Which of 14 crystals of space group P-4m2 has a volume per atom of 26.369 Å³, within 0.800 Å³? To answer this, rSCAN calculations are run in GPAW 26.7.0 on one candidate after another. The known values of the mean atomic mass for the candidates are collected in the following table.

```
candidate	mean atomic mass (u)
GaBP2	35.62
Cd2TeSe	107.85
In2AsP	83.88
GaAlN2	31.18
Si3C	24.07
Be2SeS	32.26
Al2SbAs	62.66
Si2GeC	35.20
Al2AsP	39.96
Ga2AsP	61.34
GaAlSb2	85.06
TaAlO4	45.32
In2SbAs	106.58
HfSiC2	57.65
```

Earlier results suggest a useful rule for crystals of space group P-4m2: where the mean atomic mass is higher, the volume per atom is mostly larger as well. The search followed this rule in choosing candidates.

The first calculation is made for Si3C and gives 14.699 Å³. With the result too low, Al2SbAs is chosen next for its higher mean atomic mass of 62.66 u. It gives 26.016 Å³. This crystal therefore meets the target of 26.369 Å³, and no further candidates need to be examined.